We look for the pressure that gives AlCdSbS4 (I-4) a density of 3.95 g/cm³, to within 0.03 g/cm³, using PBEsol in Quantum ESPRESSO. We can run the calculations only at 0, 1.5, 3, 4.5 and 6 GPa.

First run at 0 GPa: 3.76 g/cm³. So far the value is too low, and pressure raises the density. This points to 3 GPa as the next setting. It gives 4.11 g/cm³.

A straight line through the last two runs reaches the target at about 1.6 GPa. The nearest available setting is 1.5 GPa, and it gives 3.95 g/cm³. Target reached: 1.5 GPa gives 3.95 g/cm³. Total: three runs.